## Which of the crystals of three elements reaches the wanted volume per atom?

We search 13 crystals of three elements for one with a volume per atom of 21.923 Å³, within 0.800 Å³, and calculate the volume per atom with PBE in VASP for one candidate at a time. We already know the mean atomic mass of all candidates, as the following table shows.

```
candidate   structure  mean atomic mass (u)
Er2Co17B3        R-3m                 62.22
Cd4SeS3          Amm2                 78.10
Ba3La2Bi3       P-4m2                164.59
Cd3Pt3Sn2        Pmm2                144.99
FeRe3As10         P-1                 97.41
TiBeCo2       Heusler                 43.69
CrFeB            Fmmm                 39.55
Sn3Te2S         P-3m1                107.23
AlCu2Ru2       I4/mmm                 71.24
Hf2SiC           Pmm2                 99.27
Ca7Ni4Sn13       P4/m                 85.77
Ta2NbC3        Pmc2_1                 81.81
HfSnS4           R-3m                 70.91
```

The choice follows a trend from earlier results for crystals of three elements: where the mean atomic mass is higher, the volume per atom is mostly larger.

Our first calculation, for Cd4SeS3, yields a volume per atom of 26.992 Å³. We are above the target and move to a lower mean atomic mass: HfSnS4, at 70.91 u, yields 22.203 Å³. This crystal is the one the search looks for, so it ends here.